My aim in this section is to find the pressure at which ZnAg2SnS4 (I-4) attains a lattice parameter c of 10.276 Å, to within 0.020 Å. The calculations were done with LC-ωPBE, using the unnamed plane-wave code. The available data are limited to the settings 0, 2, 4 and 8 GPa.

The first run, at 2 GPa, gives 10.636 Å. It is known that pressure usually shortens the lattice parameters. With the current value too high, this points me towards 8 GPa, where the result is 10.274 Å. This lies within the tolerance of the target, so I end the search here, after two runs.